**Identification of a crystal with a prescribed surface energy among films that contain zinc**

The task is to identify which of 14 films that contain zinc has a surface energy of 1.14 J/m² within 0.03 J/m². Candidates are calculated one after another with PBEsol, using the unnamed plane-wave code. The following table lists the mean nearest-neighbour distance of the candidates as determined in earlier calculations.

| candidate | crystal structure | film | mean nearest-neighbour distance (Å) |
|---|---|---|---|
| ZnS(11-20) | R3m | 5.7 Å | 2.26 |
| ZnCdSe2(11-20) | P3m1 | 8.2 Å | 2.45 |
| ZnCdSeS(11-20) | R3m | 6.0 Å | 2.37 |
| MgZn2CdS4(11-20) | P3m1 | 7.8 Å | 2.32 |
| Zn4CdTe4Se(100) | Imm2 | 8.6 Å | 2.54 |
| TiZnO3(10-11) | R-3 | 16.7 Å | 1.87 |
| ZnSnAsP(010) | Cc | 12.2 Å | 2.41 |
| ZnGa2S4(101) | I-42m | 9.3 Å | 2.22 |
| ZnCdO2(11-20) | P3m1 | 13.5 Å | 1.99 |
| ZnCd2S3(100) | C2 | 12.0 Å | 2.37 |
| MgZnCd2S4(11-20) | P3m1 | 4.0 Å | 2.35 |
| Na2HfZnO4(010) | C2/m | 7.8 Å | 2.07 |
| ZnO(10-10) | wurtzite | 14.0 Å | 1.93 |
| Mg2ZnSi2(001) | P2/c | 10.0 Å | 2.56 |

Earlier results for films that contain zinc show that those with a larger mean nearest-neighbour distance mostly have a lower surface energy. This was used to guide the choice of candidates. For ZnCdSe2(11-20), the first candidate, the surface energy is calculated to be 0.29 J/m². Since the value is too low, the search moves to a smaller mean nearest-neighbour distance. For ZnO(10-10), with 1.93 Å, 1.00 J/m² is obtained. As the value falls short of the target, a candidate with a smaller mean nearest-neighbour distance is chosen, namely TiZnO3(10-11) (1.87 Å), which yields 1.16 J/m². This is within the tolerance of the target, 1.14 J/m², and this crystal is therefore identified as the one sought. The search ended after three runs.